We look for the share of Mo replaced by Ta that brings the mean nearest-neighbour distance of Mo (bcc) to 2.6872 Å, with a tolerance of 0.0060 Å. The calculations use LDA as implemented in GPAW. Runs can be carried out at 0, 37.5, 50, 75 and 100 % but not in between or beyond these settings.

The first run, at 75 %, gives 2.7804 Å.

This is too high, and a single run does not show which way to go, so a second run follows at 37.5 %. It gives 2.7335 Å.

A linear estimate from the last two results puts the target near 0 %. We therefore run at 0 %, the closest available setting, and obtain 2.6899 Å.

Since this lies within the tolerance, no further runs are needed.